### Setting biaxial strain in its plane to obtain a target ionisation energy for Sb2Te3 (single layer)

Runs with r2SCAN in VASP were made to find the biaxial strain in its plane at which Sb2Te3 (single layer) had an ionisation energy of 5.254 eV, within 0.030 eV. The geometries had been relaxed with a different method, PBEsol, prior to these calculations. Only the settings -3, -1.5, 0, +1.5 and +3 % were available for the runs.

The search began at 0 %, which gave 5.042 eV.

The value was below the target. Since one run gave no direction, a second run followed at −1.5 %, giving 4.823 eV.

A linear estimate from the last two runs put the target at about +1.5 %, so the next run was made at the nearest available setting, +1.5 %. It gave 5.141 eV.

The last two runs, joined by a straight line, pointed to about +2.6 %. At +3 %, the closest available setting, the result was 5.246 eV.

The result lay close enough to the target of 5.254 eV, so the search stopped here.